Target: a maximum atomic spin moment of 0.7 μB ± 0.1 μB. Candidates: 9 crystals of the Cu3Au type. Method: WC, FLEUR, one candidate per run. No relaxation was performed at this stage. The structures had already been relaxed with PBEsol. The candidates and their density of states near the Fermi level, as obtained in earlier calculations, are set out below.

```
candidate,DOS within 0.2 eV of the Fermi level (states/eV per atom)
Ni3Pd,1.61
Ce3In,3.26
MnPd3,0.98
Ni3Au,1.66
TiCo3,1.40
Fe3Pt,1.20
Fe3Si,0.93
Fe3Ge,0.76
Fe3Sn,0.86
```

Earlier results for crystals of the Cu3Au type show that those with a higher density of states near the Fermi level mostly have a smaller maximum atomic spin moment. This guides the choice of candidates.

First to be calculated is Fe3Sn, with 2.2 μB.

This is too high, so a crystal with a higher density of states near the Fermi level is taken next: Ni3Au, with 1.66 states/eV per atom. It gives 0.5 μB.

Estimate (straight line through the last two results): density of states near the Fermi level about 1.57 states/eV per atom. Nearest remaining: Ni3Pd (1.61 states/eV per atom). Result: 0.7 μB.

This crystal is therefore the one sought, and no further candidates are examined.